Search among films that contain lanthanum for a given density of states near the Fermi level

Among 8 films that contain lanthanum, the search is for one with a density of states near the Fermi level of 1.33 states/eV per atom within 0.03 states/eV per atom, using PBE calculations in VASP 6.6.1, one candidate at a time.

For each candidate, the mean nearest-neighbour distance is already known from earlier calculations:

```
candidate        crystal structure                    film  mean nearest-neighbour distance (Å)
LaNiIrAs2(100)              P4/nmm                   4.4 Å                               2.4816
La9InSn2(111)                    –  9 Å, Sn at the surface                               3.4316
LaNiBN(100)                 P4/nmm                   7.5 Å                               1.8637
LaAl2Pb2(10-11)              P-3m1                   3.6 Å                               2.9552
La2InNi2(101)               P4/mbm                   5.2 Å                               2.5542
LaPd2Si2(100)               I4/mmm                   8.6 Å                               2.5772
LaY(10-10)               NiAs type                  12.7 Å                               3.5393
LaMnSi2(001)                  Cmcm                   6.0 Å                               2.5584
```

For films that contain lanthanum, earlier results point to a link: a larger mean nearest-neighbour distance usually comes with a higher density of states near the Fermi level. The search uses this as a guide.

For LaPd2Si2(100), the first candidate, the density of states near the Fermi level comes out as 0.65 states/eV per atom. The value lies below the target, so the search turns to a larger mean nearest-neighbour distance and takes La9InSn2(111), at 3.4316 Å. This gives 1.33 states/eV per atom. Its value matches the target of 1.33 states/eV per atom within the tolerance, so the search ends here.